# The strain along [001] under uniaxial stress at which NbAsO4 (Pna2_1) reaches a target effective electron mass

The effective electron mass of NbAsO4 (Pna2_1) is calculated at several values of strain along [001] under uniaxial stress with PBE in VASP, until it reaches 2.65 mₑ to within 0.02 mₑ. The geometries come from an earlier relaxation with PBEsol. Runs can be carried out at 0, +0.8, +1.6 and +2.4 %, and nowhere in between.

Starting at 0 %, the result is 2.89 mₑ. With the first result too high at an end of the range, only one side of the settings was left to try. Setting +0.8 % came next and yielded 2.82 mₑ.

A linear estimate from the last two runs puts the target at roughly +2.74 %. The closest setting available is +2.4 %, and it gives 2.48 mₑ. On a linear estimate from the two latest runs, the target lies near +1.60 %. The nearest setting is +1.6 %, giving 2.64 mₑ. This lies within the tolerance, so the search ends here.